Target density among crystals of space group P6_422

We screen 13 crystals of space group P6_422 for a density of 2.5 g/cm³, within 0.2 g/cm³, calculating one candidate after another with PBE in the unnamed code.

Each candidate's mean atomic mass is already available, as listed below.

```
candidate  mean atomic mass (u)
VSi2                      35.70
K                         39.10
NbSi2                     49.69
As                        74.92
AlP                       28.98
B                         10.81
Mg                        24.30
TaSi2                     79.04
BAs                       42.87
BP                        20.89
B2Te                      49.74
GaN                       41.87
Br                        79.90
```

The choice is guided by earlier results for crystals of space group P6_422: where the mean atomic mass is higher, the density is mostly higher as well.

We start with As, which gives 4.7 g/cm³. The result is too high. Next is B2Te, whose mean atomic mass is lower (49.74 u), giving 6.0 g/cm³. The result for B2Te runs against the rule of thumb and away from the target, showing that more than the mean atomic mass counts. The search goes on. Since the value exceeds the target, BP follows, with a lower mean atomic mass (20.89 u) and a result of 3.2 g/cm³. A straight line through the last two points meets the target at a mean atomic mass of about 13.68 u, so B (10.81 u) is next. It gives 2.5 g/cm³. This is within tolerance of the target, 2.5 g/cm³, so this crystal is the one sought. The search took four runs.